Target: maximum zone-centre phonon frequency without LO shift of Y2O3 (P-3m1) equal to 482 cm⁻¹, tolerance 2 cm⁻¹. Variable: biaxial strain in the (0001) plane. Method: PBEsol. Program: VASP 6.6.1. Runs are available only at the following settings: 0, +0.8, +1.6 and +2.4 %.

At 0 %, the calculated value is 505 cm⁻¹. Run 1 was made at an extreme setting, and its result was too high. The search therefore continues on one side only, with +0.8 %. Result: 493 cm⁻¹.

The last two results, joined by a straight line, put the target near +1.53 %. The run is made at +1.6 %, the closest available setting, and gives 481 cm⁻¹. This meets the target within the tolerance, which concludes the search.